I want to find which of 12 crystals of space group I4mm has a mean nearest-neighbour distance of 2.1029 Å, within 0.0200 Å. I calculate the mean nearest-neighbour distance for one candidate at a time with PET-MAD-S 1.6 in UPET 0.3.1. The table below gives the mean atomic mass of each candidate, which I already had.

```
candidate     mean atomic mass (u)
BaCu2AsP                        74
AlGaInN3                        42
TaVSe5                          90
LaAl3Pd                         65
Zr3Hf3TiN7                      68
Cd5TeSe2S2                      91
CoNiIrSi6                       53
Co2Ni2RuSi10                    41
MgSnPb3S5                       92
SrPd2AsP                        81
Ti2VC2N                         31
TiW2Si5Ge                       70
```

I go by a trend among crystals of space group I4mm: a higher mean atomic mass usually comes with a larger mean nearest-neighbour distance.

For TaVSe5, the first candidate, the result is 2.3657 Å. Above target. Next candidate: Zr3Hf3TiN7, mean atomic mass 68 u, which is lower. It gives 2.2235 Å. The linear estimate from the last two results is a mean atomic mass of about 49 u. The closest remaining candidate is CoNiIrSi6, at 53 u, which gives 2.3280 Å. CoNiIrSi6 went the wrong way, contrary to the rule of thumb. Clearly the mean atomic mass is not the only factor. To bring the value down I chose Ti2VC2N, whose mean atomic mass of 31 u is lower. Its result is 2.1069 Å. This is within tolerance, so the search ends here after four runs.